For 15 crystals that contain yttrium, a band gap of 3.46 eV is sought, within 0.10 eV. One candidate at a time is calculated, using PBE in SIESTA.

The formation energy of each candidate is known from earlier calculations. The values are listed below.

| candidate | formation energy (eV/atom) |
|---|---|
| Y4Hf3SnO14 (R-3m) | −3.32 |
| Ba2YCo4O8 (Cmmm) | −1.83 |
| YSi (CsCl type) | −0.45 |
| YScIn2N4 (Pmmm) | −0.93 |
| YAlGa2O6 (R3) | −2.51 |
| YScGa2N4 (Cm) | −1.02 |
| LaLu2YO6 (R32) | −3.48 |
| CsYCdTe3 (Cmcm) | −1.17 |
| YSc5N6 (C2/m) | −2.13 |
| Y2Sc3AlIn2N8 (Pmm2) | −1.32 |
| RbYF4 (R-3m) | −3.80 |
| YAlOs3Si (P6_3/mmc) | −0.30 |
| CsYAg8 (C2/m) | 0.04 |
| Y2AlCo2As (P4mm) | −0.61 |
| Y4Hf2TiSnO14 (C2/m) | −3.28 |

Earlier results for crystals that contain yttrium show that those with a higher formation energy mostly have a smaller band gap. This is used to guide the choice. The first choice is YAlOs3Si, with a result of 0.00 eV. The value is too low. The next candidate, YAlGa2O6, has a lower formation energy (−2.51 eV/atom). For it, 3.31 eV is obtained. Too low a value is found. Next comes Y4Hf2TiSnO14, whose formation energy is lower, at −3.28 eV/atom. The result is 2.99 eV. The rule of thumb fails for Y4Hf2TiSnO14. Its result lies further from the target. The formation energy alone is not enough. The search proceeds. With the value below the target, a candidate with a lower formation energy is needed, and LaLu2YO6 (−3.48 eV/atom) gives 3.47 eV. The target of 3.46 eV is met by this crystal. The search stops here.